Here the task is to find the share of Zn replaced by Cd that brings the band gap of Mg2Zn3O5 (Imm2) to 1.1 eV, with a tolerance of 0.1 eV. The runs are done with PBEsol+D3(BJ) in GPAW 26.7.0. I should add that the structures themselves were relaxed earlier with r2SCAN, not with the method used for these values. My calculations are limited to the following settings: 0, 33.3, 66.7 and 100 %.

At 66.7 % I obtain 0.8 eV. The result lies below the target, and a second run is needed to find the direction. At 100 % it comes out at 0.6 eV. That moved away from the target. The next run is therefore at 33.3 %, on the other side, and gives 1.1 eV. This is near enough to 1.1 eV, and the search is finished.